This section traces a search for the biaxial strain in the (0001) plane at which the strain normal to the plane of CaHgSO (P6_3mc) equals -1.5 %, within 0.2 %, based on LDA calculations performed in CP2K. No settings other than -1.6, -0.8, +0.8 and +1.6 % were considered in the runs.

We begin at -0.8 %, where the calculation yields 0.8 %. The current value is too high, and the physics offers a clear guide here: a crystal that is stretched in a plane usually gets thinner across it. Following this, the search turns to +0.8 %, where the value is -0.8 %.

From a linear estimate based on the last two runs, the target should lie near +1.50 %. A run at the nearest available setting, +1.6 %, gives -1.6 %. This meets the target of -1.5 % within the tolerance, which concludes the search after three runs.

The table below lists every run described above, in the order in which it was carried out.

| strain (%) | normal strain (%) |
|---|---|
| -0.8 | 0.8 |
| 0.8 | -0.8 |
| 1.6 | -1.6 |